### Reaching a set strain normal to the plane in Ti4W5 (P-3m1) by varying the biaxial strain in the (10-10) plane

Goal: find the biaxial strain in the (10-10) plane at which Ti4W5 (P-3m1) has a strain normal to the plane of -1.931 % (±0.300 %). All runs used PET-OMAD-S in UPET. Runs are only available at -2, -1, +1 and +2 %.

A first run at -2 % gives 2.786 %. So far the result is too high. Because a crystal that is stretched in a plane usually gets thinner across it, the setting moves to -1 %, which gives 1.390 %. The last two runs, joined by a straight line, put the target near +1.4 %. The closest available, +1 %, gives -1.330 %. Not far enough yet. Going further, to +2 %, gives -2.582 %. +1 % and +2 % sit next to each other and their results straddle -1.931 %, but both fall outside the tolerance. The nearer one is +1 %, at -1.330 %. A linear estimate between them gives roughly +1.5 %.